The question was which of 15 crystals that contain manganese reaches a mean nearest-neighbour distance of 2.265 Å within 0.030 Å, and we answered it by calculating one candidate at a time with PBEsol in Quantum ESPRESSO. The table gives the known mean atomic mass of every candidate.

| candidate | structure | mean atomic mass (u) |
|---|---|---|
| MnFeNi6 | P4/mmm | 58 |
| MnSi | P2_13 | 42 |
| MnCr2S4 | spinel | 41 |
| SrCaMn2O5 | Pmmm | 35 |
| Mn2Co | Fmmm | 56 |
| Cs2MnTlF6 | Fm-3m | 64 |
| MnCoNi3Pd3 | P-4m2 | 76 |
| MnCdSe2 | R-3m | 81 |
| Mn3Fe5 | Cmm2 | 56 |
| MnPb | P2_13 | 131 |
| MnPtAs | half-Heusler | 108 |
| CaMnO3 | cubic perovskite | 29 |
| Sc2MnSiN4 | P-6m2 | 29 |
| NbMnP2 | P-3m1 | 52 |
| SrCaMn2O6 | P4/mmm | 33 |

The choice is guided by earlier results for crystals that contain manganese, in which a higher mean atomic mass mostly came with a larger mean nearest-neighbour distance. We started with SrCaMn2O5, which gives 2.031 Å. The value is below the target, and the next candidate therefore has a higher mean atomic mass. For Cs2MnTlF6, with 64 u, the result is 2.266 Å. With this the target of 2.265 Å is met within the tolerance, and this crystal is the answer.